Using r2SCAN in VASP 6.6.1, we search for the share of O replaced by S that gives BeO (P4_2/mnm) a lattice parameter c of 2.7763 Å, within 0.0400 Å. At settings other than 0, 25, 87.5 and 100 %, no runs could be done.

The search begins at 25 %, and the result there is 2.8767 Å. Because the value is too high and one run gives no direction, a second calculation is done at 0 %. The result is 2.6856 Å. Settings 0 % and 25 % are neighbours, and their results bracket 2.7763 Å. Since neither result falls within the tolerance, no setting was found. The closest result, 2.6856 Å, belongs to 0 %. A linear estimate places the target at about 12 %.